The question for HfSi4GeN8 (R3m) is which biaxial strain in the (10-10) plane puts its minimum direct gap at 2.04 eV, allowing 0.01 eV either way. We find out with r2SCAN calculations in VASP. Before these calculations, the structures were relaxed with a different method, LDA. The settings available for the runs were -3, -2, -1 and 0 %, and no others.

Our first run is at 0 %, and it comes out at 2.13 eV. With the first run at an extreme setting and its value too high, every remaining setting lies on one side of it. Of these, we take −2 % next, and it gives 2.04 eV. The result is within the tolerance, so the search is complete after two runs in total.